**Searching among single layers for a wanted electron affinity**

We search 11 single layers for an electron affinity of 5.099 eV, within 0.090 eV, running HSE06 in VASP for one candidate at a time. These calculations start from structures that had already been relaxed with r2SCAN. Earlier calculations give the following values of band gap for the candidates:

<table>
<tr><th>candidate</th><th>band gap (eV)</th></tr>
<tr><td>BN</td><td>5.61</td></tr>
<tr><td>PtS2</td><td>2.67</td></tr>
<tr><td>ZrHfSn2Se8</td><td>1.32</td></tr>
<tr><td>TiBr3</td><td>2.49</td></tr>
<tr><td>ZrO2</td><td>6.13</td></tr>
<tr><td>PbSb2Te4</td><td>1.13</td></tr>
<tr><td>Bi5SbSe9</td><td>1.19</td></tr>
<tr><td>Sc4Te3Se3</td><td>1.28</td></tr>
<tr><td>CoBr2</td><td>3.50</td></tr>
<tr><td>CuF2</td><td>4.88</td></tr>
<tr><td>PtSe2</td><td>1.93</td></tr>
</table>

For single layers, earlier results show that the electron affinity is mostly smaller where the band gap is larger. We let this guide the search.

1. Candidate one: PtS2. Result: 4.370 eV.
2. The result is below the target, which points to a crystal with a smaller band gap. For ZrHfSn2Se8, with a band gap of 1.32 eV, the value obtained is 5.089 eV.

The value is within the tolerance, so the search ends with this crystal after two runs.